### Tuning the volume per atom of Mn2Fe2Ni3Pd (Pmmm) by strain along [010] under uniaxial stress

The question for Mn2Fe2Ni3Pd (Pmmm) is which strain along [010] under uniaxial stress puts its volume per atom at 12.449 Å³, allowing 0.005 Å³ either way. We find out with PBE calculations in VASP 6.6.1. The settings available for the runs were -1.5, -0.75, 0, +0.75 and +1.5 %, and no others.

The first run, at 0 %, gives 12.472 Å³.

The value so far is too high. Since stretching a crystal usually gives it more volume, the next setting should lie on the side that corrects this, so we try −0.75 %, which gives 12.451 Å³. That is close enough to the target of 12.449 Å³, and the search stops after two runs.